### A prescribed transverse strain for BN (P6_3/mmc) and the strain along [11-20] under uniaxial stress required to reach it

It is asked at which strain along [11-20] under uniaxial stress the transverse strain of BN (P6_3/mmc) reaches -0.121 %, within 0.020 %. The question is answered by calculations with LDA in GPAW 26.7.0. The settings open to calculation are restricted to -2.4, -1.2, +1.2 and +2.4 %.

At -2.4 %, the first run yields 0.226 %. The value obtained so far is too high. Since a crystal that is stretched in one direction usually shrinks across it, the next run is made at -1.2 %, which gives 0.109 %. A straight line through the last two runs reaches the target at about +1.2 %. The nearest available setting is +1.2 %, which gives -0.122 %. The tolerance is thereby met, and no further runs are needed.